### Searching among crystals that contain tin for a crystal with a chosen minimum direct gap

Which of 13 crystals that contain tin has a minimum direct gap of 1.994 eV, to within 0.100 eV? The minimum direct gap is calculated for one candidate after another with LDA in GPAW. The crystal structures used here had been relaxed beforehand with HSE06. The table gives the known mean atomic mass of every candidate.

| candidate | mean atomic mass (u) |
|---|---|
| Li8SiSnO8 (Amm2) | 18 |
| SiSn (P6_3mc) | 73 |
| SnO2 (Fd-3m) | 50 |
| MgSnAsP (I2_12_12_1) | 62 |
| ZnSnP2 (I-42d) | 62 |
| Li8TiSnO8 (Amm2) | 19 |
| CdSnO3 (R-3) | 56 |
| ZnSnAsP (I2_12_12_1) | 72 |
| BaSrSnO4 (Cmc2_1) | 58 |
| Li8SnPbO8 (Amm2) | 28 |
| Sn2Te5 (C2/m) | 125 |
| BaSnPbO4 (Cmc2_1) | 75 |
| BeAg2SnS4 (I-4) | 59 |

Guiding the choice is a rule from earlier results for crystals that contain tin: as mean atomic mass rises, minimum direct gap mostly falls. A first calculation on MgSnAsP yields 0.759 eV. Since the result is too low, Li8TiSnO8 is chosen next for its lower mean atomic mass of 19 u, and it gives 3.469 eV. Joining the last two results by a straight line gives a mean atomic mass of about 42 u. SnO2, with 50 u, is nearest among those left and yields 1.929 eV. That matches 1.994 eV closely enough, so the search stops after three runs.